ZrHfTi2Si8 (Amm2): setting the density by biaxial strain in the (001) plane

This entry tracks a search over biaxial strain in the (001) plane for ZrHfTi2Si8 (Amm2). The target is a density of 5.350 g/cm³ within 0.010 g/cm³, and each run uses r2SCAN in the unnamed code. Available settings for the runs: -2, -1, 0, +1 and +2 %, and no others.

At −2 %, the first calculation returns 5.456 g/cm³. Because stretching a crystal usually lowers its density, a value that is too high means stepping toward −1 %. Result: 5.391 g/cm³.

The target should fall at about −0.4 %, going by a straight line through the last two runs. 0 % is the nearest available choice and gives 5.326 g/cm³. No setting meets the tolerance. −1 % and 0 % are neighbours and bracket 5.350 g/cm³, yet both miss. The nearer one is 0 %, with 5.326 g/cm³. Linear interpolation puts the target at roughly −0.4 %.

Every run mentioned above appears in the table below, in run order.

| strain (%) | density (g/cm³) |
|---|---|
| −2 | 5.456 |
| −1 | 5.391 |
| 0 | 5.326 |